Matching a wanted density among crystals of space group R3m

Among 16 crystals of space group R3m, we seek one whose density is 6.119 g/cm³, within 0.090 g/cm³. Calculations with PBEsol in Quantum ESPRESSO 7.5 check the candidates one at a time.

The mean atomic mass of every candidate is already known. The table lists it.

| candidate | mean atomic mass (u) |
|---|---|
| Ba2AuN | 121 |
| MgZn6O7 | 38 |
| Si7PbC8 | 31 |
| AlGa4As3N2 | 56 |
| In5Sb3P2 | 100 |
| Al5B2N7 | 18 |
| Ba3TaNbO8 | 63 |
| GaCuO2 | 41 |
| Cd4HgTe3Se2 | 119 |
| SnPbPCl | 98 |
| HfSi4Ge4C | 59 |
| Zn4CdS5 | 53 |
| Ga7Sb2As2P3 | 70 |
| AlGaB2N4 | 22 |
| LiAlTe2 | 72 |
| Y2ScInN4 | 49 |

For crystals of space group R3m, earlier results point one way. When the mean atomic mass is higher, the density is mostly higher too. That helps decide which candidate to try.

For AlGaB2N4, the first candidate, the density is 4.330 g/cm³.

To bring the value up, we need a higher mean atomic mass. LiAlTe2 has 72 u and gives 4.131 g/cm³.

The result for LiAlTe2 moved away from the target, against the rule of thumb. So the mean atomic mass is not all that counts. The search goes on. To bring the value up, we need a higher mean atomic mass. Ba2AuN has 121 u and gives 7.468 g/cm³.

A linear estimate puts the ideal mean atomic mass at about 101 u. Among those left, In5Sb3P2 is nearest with 100 u. It gives 5.418 g/cm³.

That falls short. Next is Cd4HgTe3Se2, whose mean atomic mass is higher at 119 u. The calculation yields 6.189 g/cm³.

The answer is Cd4HgTe3Se2. Its result, 6.189 g/cm³, meets the target after five runs.